The aim is to find the strain along a shortest lattice vector under uniaxial stress at which the mean nearest-neighbour distance of AlSe (single layer) comes to 2.447 Å, within 0.001 Å, using LDA calculations in SIESTA 5.4.2. The accessible settings are limited to -0.75, 0, +0.75 and +1.5 %, and no intermediate values can be run.

A first run at 0 % yields 2.451 Å. At this stage the value is too high. Given that stretching a crystal usually moves its atoms apart, -0.75 % is the setting to try next, and it gives 2.447 Å. Here the result falls within the tolerance, which concludes the search.